This search looks for the pressure that gives Zn3FeC4 (Immm) a lattice parameter c of 10.5914 Å, to within 0.0040 Å. Each run is a PBE calculation in SIESTA 5.4.2. Runs can be made at 0, 4, 8 and 12 GPa only.

A first calculation at 0 GPa yields 10.7034 Å. So far the value was too high. The search moved to 8 GPa because pressure usually shortens the lattice parameters. This run gave 10.5988 Å. The target is still further on. The next run is made at 12 GPa. It gives 10.5785 Å. The search ended without a suitable setting. The settings 8 GPa and 12 GPa are neighbours, and the target lies between their results. Neither result is within the tolerance. The closest is 8 GPa, with 10.5988 Å. Linear interpolation places the target of 10.5914 Å at about 9.5 GPa.